# Screening crystals that contain chromium by volume per atom

Using PBE in the unnamed code, we search 13 crystals that contain chromium for one with a volume per atom of 22.812 Å³, allowing a deviation of 0.500 Å³. Candidates are calculated one at a time. We already have the mean atomic mass for all candidates, as listed below.

| candidate | mean atomic mass (u) |
|---|---|
| Cr3Te4 (C2/m) | 95 |
| Nb2CrWN2 (P4mm) | 75 |
| Cr3Se4 (C2/m) | 67 |
| Cr2NiTe4 (C2/m) | 96 |
| NaCr2S4 (P2/m) | 36 |
| LuCrO3 (Pnma) | 55 |
| Cr3S4 (C2/m) | 41 |
| Eu2MnCrAs4 (Imm2) | 89 |
| NbCr3O8 (Pm) | 31 |
| CrAl3Cd2S8 (R-3m) | 44 |
| TaCr5N6 (Cm) | 44 |
| Cr3WO8 (Pm) | 39 |
| CrMoO6 (Cmmm) | 30 |

For crystals that contain chromium, a higher mean atomic mass has mostly gone together with a larger volume per atom in earlier results, and this helps us decide which candidate to try.

1. For Cr3Se4, the first candidate, the calculated volume per atom is 19.988 Å³.
2. The value falls short of the target, so we go to a higher mean atomic mass. For Nb2CrWN2 (mean atomic mass 75 u), the result is 11.906 Å³.
3. Against the rule of thumb, Nb2CrWN2 took us further from the target. The mean atomic mass is clearly not the only factor, so the search continues. Since the result is below the target, we look for a higher mean atomic mass. Cr2NiTe4, at 96 u, gives 22.648 Å³.

Since this is close enough to 22.812 Å³, we have found the crystal and stop here after three runs.